In this example we had 10 crystals that contain zinc and wanted to find one with an electron mean free path at 300 K of 16 nm, within 1 nm. We calculated the electron mean free path at 300 K with PBEsol in the unnamed plane-wave code, one candidate at a time. Before starting, we collected the Fermi velocity of every candidate from earlier calculations, as shown in the following table.

```
candidate     structure  mean Fermi velocity (×10⁵ m/s)
ZnPt3        Cu3Au type                            4.49
MgScZn2         Heusler                            7.04
Sc2ZnGa          P4/mmm                            3.42
MgZnSn     half-Heusler                            9.04
Mg2Zn      antifluorite                            9.24
ZnIn2          fluorite                           13.39
ZnPd             P4/mmm                           10.89
ZnCu               Pmma                           11.53
Zn2InN             R-3m                            6.10
TiZn3             Fm-3m                            3.58
```

From earlier results we knew that, for crystals that contain zinc, the electron mean free path at 300 K mostly rose with the Fermi velocity. So when we needed a longer electron mean free path at 300 K, we looked at candidates with a higher Fermi velocity.

We began with TiZn3 and obtained an electron mean free path at 300 K of 8 nm. Too low. We moved to a crystal with a higher Fermi velocity and chose MgScZn2, at 7.04 ×10⁵ m/s. Its result was 13 nm. Using a linear estimate from the last two results, we expected the target at a Fermi velocity of about 9.12 ×10⁵ m/s. Among the remaining candidates, MgZnSn was nearest, at 9.04 ×10⁵ m/s. It gave 16 nm. This crystal met the target of 16 nm within the tolerance, so we stopped.